**Which of the crystals that contain molybdenum has the wanted density**

This section searches 13 crystals that contain molybdenum for a density of 12.70 g/cm³, with a tolerance of 0.30 g/cm³. The calculations use EAM in LAMMPS 22 Jul 2025 and proceed candidate by candidate.

The candidates and their known mean atomic masses appear in the table.

| candidate | mean atomic mass (u) |
|---|---|
| TiMo5 (P2/m) | 87.94 |
| WMo (Cmme) | 139.90 |
| TaPtMo2 (P4_2/mmc) | 141.98 |
| TaWMo2 (Heusler) | 139.17 |
| TiTaMo10 (I4/mmm) | 99.03 |
| PtMo (CsCl type) | 145.52 |
| AlPtMo6 (Pm-3) | 99.72 |
| Ta3WMo2 (Amm2) | 153.10 |
| W3Mo5 (C2) | 128.91 |
| WMo (R-3m) | 139.90 |
| W6Mo (R-3) | 171.28 |
| W4Mo (I4/mmm) | 166.26 |
| TaMo2 (Cmcm) | 124.28 |

The choice is guided by a trend seen in earlier results for crystals that contain molybdenum. In these, the density is mostly higher where the mean atomic mass is higher.

We begin with TaWMo2, which gives 14.21 g/cm³. The next candidate, W3Mo5, has a lower mean atomic mass of 128.91 u, since the last result was too high. It gives 13.57 g/cm³. Through the two latest results we draw a straight line, which meets the target near a mean atomic mass of 114.96 u. We take TaMo2, with 124.28 u, and obtain 12.65 g/cm³. With this result the target is met within the tolerance. This crystal is the answer, and the search took three runs.